To find the pressure that gives TiAlIrRu (P4mm) a lattice parameter a of 3.026 Å within 0.002 Å, I ran PBEsol calculations in GPAW 26.7.0. Runs are possible only at 0, 3, 6 and 9 GPa.

Starting at 6 GPa gives 3.015 Å. The value so far is too low. Since pressure usually shortens the lattice parameters, the next run was 0 GPa, which gave 3.040 Å. A linear estimate through the last two runs gives about 3.4 GPa. 3 GPa is the nearest setting there, with 3.027 Å. This lies within the tolerance of the target, which ends the search.